We looked for the strain along [11-20] under uniaxial stress that brings the uniaxial stress of CaCdGeP2 (P6_3mc) to −0.912 GPa (tolerance 0.100 GPa), calculating with PBEsol in the unnamed plane-wave code. Calculations can only be run at the following settings: -2, -1, +1 and +2 %.

At +2 % the result is 1.026 GPa. The value so far is too high. Since more stretching needs more tensile stress, the next run uses +1 %, which gives 0.511 GPa. From the last two runs, a linear estimate gives roughly −1.8 %. The run at −2 %, the closest available, yields −1.141 GPa. Between −2 % and +1 % the target must be crossed, so −1 % comes next. It gives −0.531 GPa. The search ends without a match. The results for −2 % and −1 %, which are neighbours, bracket −0.912 GPa, yet both fall outside the tolerance. −2 % comes closest with −1.141 GPa. Linear interpolation puts the target at about −1.6 %.